**Screening crystals that contain carbon for a chosen density of states near the Fermi level**

We search 9 crystals that contain carbon for one with a density of states near the Fermi level of 0.54 states/eV per atom, within 0.01 states/eV per atom. Each candidate is calculated separately with vdW-DF2 in SIESTA.

Each candidate's mean atomic mass is given here:

```
candidate  structure  mean atomic mass (u)
Ti2CN           R-3m                  30.4
Ti4ZnSiC2      P-6m2                  38.6
HfTi2CN2        P3m1                  52.4
Ti4ZnGaC2      P-6m2                  43.8
ZrTaC2          R-3m                  74.0
HfTaC2          R-3m                  95.9
TiTaC2          R-3m                  63.2
Ti4ZnGeC2      P-6m2                  44.2
Hf2CN           R-3m                  95.7
```

For crystals that contain carbon, those with a higher mean atomic mass mostly have a lower density of states near the Fermi level. We use this to choose the next candidate. We calculate Hf2CN first and get 0.25 states/eV per atom. Since the result is too low, the next candidate has a lower mean atomic mass: Ti4ZnGeC2, at 44.2 u, giving 0.53 states/eV per atom. This crystal is the one we were looking for.